The question for CoAuSn2 (P3m1) is which biaxial strain in the (0001) plane gives a density of 10.37 g/cm³ within 0.01 g/cm³. Runs with r2SCAN in VASP 6.6.1 settle it. Runs are possible only at 0, +0.5, +1 and +1.5 %, so the answer is limited to these settings.

At 0 %, the first result is 10.53 g/cm³. The current result is too high, and stretching a crystal usually lowers its density. The search accordingly continues with +0.5 % and obtains 10.49 g/cm³. Going further in the same direction, the run at +1 % gives 10.43 g/cm³. A linear estimate from the last two runs puts the target near +1.50 %. We run at +1.5 %, the closest available setting, and obtain 10.37 g/cm³. That meets the target of 10.37 g/cm³ within the tolerance. The search ends after four runs.